Finding the share of P replaced by As that gives MgP4 (P2_1/c) a chosen shear modulus

Using PBEsol in VASP 6.6.1, we search for the share of P replaced by As at which the shear modulus of MgP4 (P2_1/c) equals 27.8 GPa, give or take 0.4 GPa. Since calculations could be done at 12.5, 50, 75 and 100 % only, the question must be answered among these values.

A first calculation at 12.5 % yields 35.4 GPa. Starting from the end of the range gave a value that was too high. That leaves settings on one side only. With 50 % the result is 30.4 GPa.

From a straight line through the two latest points, the target should lie at roughly 69 %. A run at 75 %, the nearest setting to this, yields 28.1 GPa. This is within the tolerance, so the search ends here.